### Screening crystals that contain niobium for a target volume per atom

Among 15 crystals that contain niobium, one with a volume per atom of 9.284 Å³ (tolerance 0.500 Å³) is sought. The volume per atom is calculated candidate by candidate using r2SCAN in VASP. Known values of mean atomic mass for the candidates are as follows.

| candidate | mean atomic mass (u) |
|---|---|
| TaNb2CN2 (Amm2) | 67.80 |
| Nb2RuN3 (P-3m1) | 54.82 |
| NbMo2 (cubic Laves) | 94.94 |
| Nb7Pt6 (R-3m) | 140.06 |
| Ta2Nb3VN6 (P3m1) | 64.63 |
| NbAlO4 (P2_1/c) | 30.65 |
| TiNbGe4 (F222) | 71.88 |
| NbMoSiC (Pmn2_1) | 57.24 |
| NbB2 (P6/mmm) | 38.18 |
| Ta3Nb3Al2 (Pmm2) | 109.44 |
| Nb2VN3 (P-62m) | 46.46 |
| TaNb4P5 (P-6m2) | 70.74 |
| YNbO4 (Imm2) | 40.97 |
| TiNbVSi6 (P2) | 40.03 |
| K3NbSe4 (R3c) | 65.76 |

Among crystals that contain niobium, a higher mean atomic mass has mostly gone with a larger volume per atom in earlier results. The search uses this to pick the next candidate.

The first calculation, for NbMo2, gives a volume per atom of 17.132 Å³. The result exceeds the target, so a crystal with a lower mean atomic mass is needed. NbMoSiC, with 57.24 u, gives 13.199 Å³. The value is above the target. The next candidate has a lower mean atomic mass: NbB2, at 38.18 u, which gives 9.345 Å³. This is the crystal that matches 9.284 Å³, so the search finishes here.